# Finding a wanted density among crystals of space group P2/m

The aim is to find, among 16 crystals of space group P2/m, one with a density of 3.608 g/cm³ ± 0.200 g/cm³. Candidates are calculated one by one with PBEsol in VASP. For each candidate, the mean atomic mass is known in advance. The values are:

```
candidate    mean atomic mass (u)
Al5Ni                          32
Y2Sc2AlInN6                    41
YSc4AlN6                       32
Al3CuAg                        50
Si5Ge                          36
Pb8Se5S3                      134
Pb3TeSe2                      151
Al2CuPt                        78
HfTiRu2O8                      46
Y2Fe3Ru3Si4                    63
BiSb                          165
FeNi2Pt                        92
NbVMo2                         84
Y4Sc3GaN8                      42
MnGaSe2I                       82
Cd3Ni4Ge3                      79
```

For crystals of space group P2/m, a higher mean atomic mass mostly goes with a higher density. The choice of candidate follows this. A first calculation on Al2CuPt gives 9.314 g/cm³. This is too high. A crystal with a lower mean atomic mass is next: Al5Ni, with 32 u. It gives 3.659 g/cm³. This crystal is the one that was looked for.